At which biaxial strain in the (001) plane does EuTiO3 (I4/mcm) attain a volume per atom of 11.060 Å³, within a tolerance of 0.030 Å³? Calculations with LDA in the unnamed plane-wave code are used to answer this. Calculations are available only at the following settings: -1.2, 0, +1.2 and +2.4 %.

A first calculation is carried out at 0 %. It gives 11.210 Å³.
With the value too high, the relation that stretching a crystal usually gives it more volume determines the side on which to continue. The run at −1.2 % returns 11.041 Å³.
The result matches the target within the tolerance, and the workflow stops after two runs.
By interpolation between the runs, exactly 11.060 Å³ corresponds to a setting of approximately −1.07 %.